Picking one of the crystals that contain tin by its Young's modulus

We search 11 crystals that contain tin for a Young's modulus of 21.70 GPa, allowing 3.00 GPa either way. One candidate at a time, the Young's modulus is calculated with MACE-MPA-0 in MACE 0.3.16. For each candidate, the mean nearest-neighbour distance is already known from earlier calculations. The values are collected in the following table.

```
candidate           mean nearest-neighbour distance (Å)
AuSn2 (fluorite)                                 2.9458
ZnAg2SnS4 (Ama2)                                 2.4202
LiCdPtSn (F-43m)                                 2.8539
Mg2SiSnP4 (C2)                                   2.3809
KZrTiSnO6 (Cm)                                   2.0156
Sn4SeSO6 (R3m)                                   2.2233
GeSn3C2 (Cm)                                     2.2831
Si5SnPbC5 (Cm)                                   1.9792
SiSnSb2 (P4/mmm)                                 3.0776
MgZnCd2Sn4O12 (R3)                               2.0895
Cd3Ni2Pt2Sn3 (Pm)                                2.6721
```

Among crystals that contain tin, a larger mean nearest-neighbour distance usually goes with a lower Young's modulus, according to earlier results. This helps us decide which candidate to try next.

1. First up is MgZnCd2Sn4O12. Its Young's modulus is 123.64 GPa.
2. The result is above the target. We therefore move to a larger mean nearest-neighbour distance and try SiSnSb2 (3.0776 Å), which gives 23.41 GPa.

This crystal matches the target of 21.70 GPa, so the search ends after two runs.